# Finding the biaxial strain in the (10-10) plane that sets the volume per atom of SiSn7 (P3m1)

This search looks for the biaxial strain in the (10-10) plane at which the volume per atom of SiSn7 (P3m1) comes to 33.02 Å³, within 0.04 Å³. Each run uses GFN1-xTB in tblite. Only the values -0.75, 0, +0.75 and +1.5 % can be sampled in the calculations.

We start at +0.75 %. The result is 32.76 Å³.
The last value was too low. It is known that stretching a crystal usually gives it more volume. This points to +1.5 % as the next setting. The run gave 33.02 Å³.
This value is close enough to the target. The search is complete after two runs.